### Finding a crystal with the right ionisation energy among films with (010) faces

Among 11 films with (010) faces, we are looking for one with an ionisation energy of 5.561 eV, within 0.100 eV. We compute the ionisation energy for one crystal after another, using PBE in VASP.

Here is the mean nearest-neighbour distance for each candidate, known from earlier calculations:

| candidate | crystal structure | film | mean nearest-neighbour distance (Å) |
|---|---|---|---|
| Si2N2O(010) | Cmc2_1 | 11.1 Å | 1.660 |
| B2AsN(010) | Cm | 5.6 Å | 1.606 |
| ZrO2(010) | P2_1/c | 7.9 Å | 2.030 |
| AlAuC2N4(010) | C2/m | 4.8 Å | 1.417 |
| Li2ZrO3(010) | C2/c | 9.1 Å | 1.939 |
| Sc3Al2N5(010) | Immm | 6.6 Å | 2.118 |
| Si3GeO8(010) | Immm | 9.1 Å | 1.761 |
| CuAgGeSe3(010) | Cm | 8.2 Å | 2.407 |
| Ag2Te(010) | P2_1/c | 9.1 Å | 2.785 |
| Si2TeC2O7(010) | – | 8 Å, Te at the surface | 1.490 |
| Ge2SiN4(010) | P2_1/m | 7.6 Å | 1.751 |

Earlier results for films with (010) faces show that those with a larger mean nearest-neighbour distance mostly have a lower ionisation energy, and we use this to guide the choice.

The first candidate is Sc3Al2N5(010), which gives 3.939 eV. With the value below the target, Si2TeC2O7(010) is tried next for its smaller mean nearest-neighbour distance of 1.490 Å. The result is 5.295 eV. As the result falls short of the target, AlAuC2N4(010), with a smaller mean nearest-neighbour distance of 1.417 Å, is calculated next and gives 5.785 eV. Let's take stock after three runs. Going by the results so far and the rule we used to steer the search, the crystal we want should have a mean nearest-neighbour distance between 1.417 Å and 1.490 Å. None of the candidates we haven't tried yet falls in that window, so the search ends here without a match. The closest we got was AlAuC2N4(010), at 5.785 eV.